Solution: choosing one of the crystals of space group C2/m by its mean nearest-neighbour distance

The task is to pick from 12 crystals of space group C2/m one whose mean nearest-neighbour distance is 3.09 Å, to within 0.02 Å. I run PBE+D3(BJ) calculations in VASP 6.6.1 for one candidate after another.

The table lists the mean atomic mass, which I already have for all candidates.

| candidate | mean atomic mass (u) |
|---|---|
| TiSn2S6 | 53.1 |
| Pt2SnSe6 | 109.2 |
| PdPtS2 | 91.4 |
| Bi2Sb4Te7Se2 | 130.4 |
| HfPt2Te6 | 148.2 |
| Bi4Te3 | 174.1 |
| InAuBr4 | 105.2 |
| Bi4Te3Se3 | 145.6 |
| ZrSnSe4 | 87.6 |
| Sc5Cl8 | 39.1 |
| As2Se2S | 68.0 |
| WTeS | 114.5 |

I choose using a trend from earlier results for crystals of space group C2/m: where the mean atomic mass is higher, the mean nearest-neighbour distance is mostly larger as well. First I calculate Sc5Cl8: 2.51 Å. To bring the value up I need a higher mean atomic mass, so I calculate Bi2Sb4Te7Se2 (130.4 u) and find 3.01 Å. I draw a straight line through the last two results. It meets the target at a mean atomic mass near 145.0 u, so I take Bi4Te3Se3, with 145.6 u, and get 2.96 Å. Contrary to the rule of thumb, Bi4Te3Se3 brings me further from the target. I note that the mean atomic mass is not all that counts and carry on. To bring the value up I need a higher mean atomic mass, so I calculate Bi4Te3 (174.1 u) and find 3.10 Å. This is the crystal I was looking for, found after four runs.